Which of 13 crystals that contain bromine has a maximum zone-centre phonon frequency without LO shift of 520.0 cm⁻¹, within 20.0 cm⁻¹, was determined by calculating the maximum zone-centre phonon frequency without LO shift of the candidates one by one with PET-OMat-S in UPET 0.3.1.

For each candidate, the mean nearest-neighbour distance obtained in earlier calculations is summarized in the table below.

| candidate | structure | mean nearest-neighbour distance (Å) |
|---|---|---|
| Li4BrN | P-43m | 1.9248 |
| GePbBr4 | C2/m | 3.0278 |
| K2PtI3Br | Amm2 | 2.8397 |
| NaBr | rock salt | 3.0184 |
| YBiSbBrO4 | I4/mmm | 2.3515 |
| CsRbBr8 | Pc | 2.7587 |
| VCuBr2F | P2/m | 2.3596 |
| Cs4NbBiBr12 | R-3m | 2.9369 |
| Mg2SbBr | P-6m2 | 2.8666 |
| Cs3SbAsBr9 | P3m1 | 2.9624 |
| Mg2SbBr | R-3m | 2.9313 |
| CsPbBr3 | cubic perovskite | 3.2518 |
| Cs2SnBr6 | Fm-3m | 2.9527 |

Candidates were selected with the help of earlier results for crystals that contain bromine, which show that a larger mean nearest-neighbour distance mostly coincides with a lower maximum zone-centre phonon frequency without LO shift. A value of 77.3 cm⁻¹ was obtained for the first candidate, CsPbBr3. As the value was too low, VCuBr2F was taken next because of its smaller mean nearest-neighbour distance of 2.3596 Å. A value of 510.6 cm⁻¹ was obtained. Agreement within the tolerance was thereby obtained, and the search among the crystals was ended after two runs.